Screening crystals of two elements by density

Which of 11 crystals of two elements has a density of 13.9 g/cm³, within 0.5 g/cm³? The density is calculated one candidate at a time with r2SCAN in VASP 6.6.1. We already have the mean atomic mass for every candidate, as follows.

| candidate | mean atomic mass (u) |
|---|---|
| FeAu (R-3m) | 126 |
| InSe (R3m) | 97 |
| Ta2H (C2/m) | 121 |
| AlNi (zinc blende) | 43 |
| MoSi2 (I4/mmm) | 51 |
| CoO (zinc blende) | 37 |
| RuAs2 (Pnnm) | 84 |
| PbTe (P6_3/mmc) | 167 |
| ZnS (R3m) | 49 |
| CeNi (rock salt) | 99 |
| CuAu3 (Cu3Au type) | 164 |

Earlier data on crystals of two elements show a trend. A higher mean atomic mass mostly comes with a higher density.

We start with AlNi, which gives 3.8 g/cm³.

The value is below the target, so we pick a higher mean atomic mass. CuAu3 has 164 u and gives 16.8 g/cm³.

Drawing a straight line through the last two results gives a mean atomic mass near 137 u. Next is FeAu, with 126 u. It gives 13.9 g/cm³.

This crystal is the one that was looked for.